Here's the question: at which biaxial strain in the (11-20) plane does the density of Zr3O (R-3c) reach 6.632 g/cm³, to within 0.010 g/cm³? We answer it with HSE06 calculations in the unnamed plane-wave code. Our options for the calculation are 0, +1, +2 and +3 %. Any answer has to be one of these.

First we try +3 %, which gives 6.560 g/cm³. With the value too low, and given that stretching a crystal usually lowers its density, the next setting to try is +1 %. It gives 6.667 g/cm³. A linear estimate from the last two runs points to about +1.7 %. Taking the nearest available setting, +2 %, we get 6.598 g/cm³. Neither +1 % nor +2 % gets within the tolerance, even though 6.632 g/cm³ lies between their results and they are neighbouring settings. So no setting fits. +2 % is the nearer one at 6.598 g/cm³, and a straight-line estimate gives about +1.5 %.

To keep track, the table below lists every run in the order we made them.

| strain (%) | density (g/cm³) |
|---|---|
| 3 | 6.560 |
| 1 | 6.667 |
| 2 | 6.598 |